Target: mean nearest-neighbour distance of CaLi4CdGe2 (R-3m) equal to 2.708 Å within 0.003 Å, varying biaxial strain in the (0001) plane. Method PBE, code GPAW 26.7.0. There are no runs outside -2, -1, 0, +1 and +2 %, so intermediate settings cannot be checked.

The initial calculation at +1 % gives 2.755 Å. The last value is too high, and stretching a crystal usually moves its atoms apart. The next setting is therefore -1 %, with a result of 2.723 Å. A straight-line estimate through the last two runs gives about -1.9 %. Running the nearest setting, -2 %, yields 2.707 Å. That is within the tolerance of the target, so the search stops here after three runs.